To find a crystal with a minimum direct gap of 0.547 eV within 0.080 eV among 10 crystals that contain indium, candidates are calculated one after another with r2SCAN in VASP 6.6.1. Structural relaxation preceded these calculations and used PBEsol. Known values of mean atomic mass for the candidates are as follows.

| candidate | structure | mean atomic mass (u) |
|---|---|---|
| Ga5InAs5P | P3m1 | 72.4 |
| Sc2AlInN4 | R-3m | 36.0 |
| YAlIn2N4 | I-4m2 | 50.2 |
| Al5InN6 | P3m1 | 27.8 |
| AlIn5N6 | P3m1 | 57.1 |
| NbInO4 | P2/c | 45.3 |
| Ga2InP3 | P3m1 | 57.9 |
| AlGaIn4N6 | Cm | 53.3 |
| InBr | Cmcm | 97.4 |
| Al3GaIn2N6 | Cm | 38.7 |

Earlier results for crystals that contain indium show that those with a higher mean atomic mass mostly have a smaller minimum direct gap, and this guides the choice of candidates.

Calculation starts with Al5InN6, whose minimum direct gap comes out at 1.867 eV. With the result above the target, the search moves to a higher mean atomic mass and takes AlGaIn4N6 (53.3 u), which gives 0.760 eV. A linear estimate from the last two results places the target near a mean atomic mass of 58.2 u. The closest remaining candidate is Ga2InP3 (57.9 u), which yields 1.457 eV. With Ga2InP3, the result moved the wrong way, a sign that the mean atomic mass does not determine everything. The search proceeds nonetheless. Since the result exceeds the target, the next choice is Ga5InAs5P, whose mean atomic mass of 72.4 u is higher. It yields 0.512 eV. The search therefore ends here, with this crystal as the one sought.